Among 11 crystals that contain caesium, one with a minimum direct gap of 2.4 eV to within 0.1 eV was sought. Candidates were calculated one at a time with PBE in VASP.

Listed below is the formation energy for each candidate, as known from earlier calculations.

```
candidate             formation energy (eV/atom)
CsRbMg2Br6 (P-6m2)                       −1.7291
Cs6IBrO2 (P4/mmm)                        −1.2695
CsRbHf2Cu2N4 (I-42m)                     −0.5745
Cs2GePbI6 (P4/mmm)                       −1.0210
CsRbSn2Br6 (P4/mmm)                      −1.2874
CsMgI3 (P6_3/mmc)                        −1.3952
CsKLaAgCl6 (F-43m)                       −1.8578
Cs2ScInBr6 (Fm-3m)                       −1.6731
Cs2PbF6 (Fm-3m)                          −2.4239
CsRbLu2Se4 (C2/m)                        −1.6941
CsScTeSe (Pmm2)                          −1.2077
```

In earlier results for crystals that contain caesium, a higher formation energy usually came with a smaller minimum direct gap. Candidates were selected with this in mind. The first candidate is Cs2PbF6, with a calculated minimum direct gap of 3.7 eV. The value lies above the target. The search therefore moves to CsKLaAgCl6, whose formation energy of −1.8578 eV/atom is higher, and obtains 3.6 eV. As the value is above the target, CsRbSn2Br6 is chosen next for its higher formation energy of −1.2874 eV/atom, and it gives 0.7 eV. A straight line through the last two results puts the target at a formation energy of about −1.6218 eV/atom. Of the remaining candidates, Cs2ScInBr6 comes nearest (−1.6731 eV/atom) and gives 2.4 eV. This crystal is therefore the one sought, and the search ends here.